Among 9 crystals that contain gallium, one with a Debye temperature of 344.7 K within 10.0 K is sought. The calculations use PET-OMAD-S in UPET, one candidate at a time.

From earlier calculations, mean nearest-neighbour distance is already known for each candidate:

```
candidate     structure  mean nearest-neighbour distance (Å)
AlGa5N6              Cm                                1.929
Ga3BAs4           P-43m                                2.255
GaIr               Pnma                                2.535
GaInPt     half-Heusler                                2.673
GaIn2AsP2            Cc                                2.436
CaGa               Cmcm                                2.881
ZrHfGa             Ima2                                2.775
GaN           rock salt                                2.111
GaInO3         P6_3/mmc                                1.993
```

Guiding the choice is a rule from earlier results for crystals that contain gallium: as mean nearest-neighbour distance rises, Debye temperature mostly falls.

A first calculation on GaIn2AsP2 yields 289.4 K.

Since the result is too low, Ga3BAs4 is chosen next for its smaller mean nearest-neighbour distance of 2.255 Å, and it gives 342.0 K.

Being within the tolerance, this crystal concludes the search.